**Dependence of the transverse strain of ZrMo2 (cubic Laves) on strain along [110] under uniaxial stress**

For ZrMo2 (cubic Laves), the strain along [110] under uniaxial stress that gives a transverse strain of 0.6 % within 0.1 % is determined with PBEsol, using VASP 6.6.1. Only the settings -1.6, -0.8, +0.8 and +1.6 % are available for runs.

A value of -0.6 % results from the initial run at +1.6 %.

The value obtained so far is too low. Since a crystal that is stretched in one direction usually shrinks across it, +0.8 % was run next, and -0.3 % was obtained.

A straight-line estimate through the last two points gives about -1.60 %. The nearest available setting is -1.6 %, and it yields 0.6 %.

With this, 0.6 % is reached within the tolerance, and no further setting is tried.